### Adjusting biaxial strain in the (11-20) plane to reach a target density in MgGaAu2 (P6_3/mmc)

For MgGaAu2 (P6_3/mmc), we look for the biaxial strain in the (11-20) plane that gives a density of 10.804 g/cm³ within 0.008 g/cm³. The density is calculated with PET-OMat-S, using UPET 0.3.1. The available settings are 0, +0.5, +1 and +1.5 %. Values between them cannot be run.

At +1.5 %, the first run gives 10.694 g/cm³.

At this point the result is too low. It is known that stretching a crystal usually lowers its density. Applying this, the next setting is +0.5 %, and the run gives 10.801 g/cm³.

The value is close enough to the target of 10.804 g/cm³, so no further run is needed.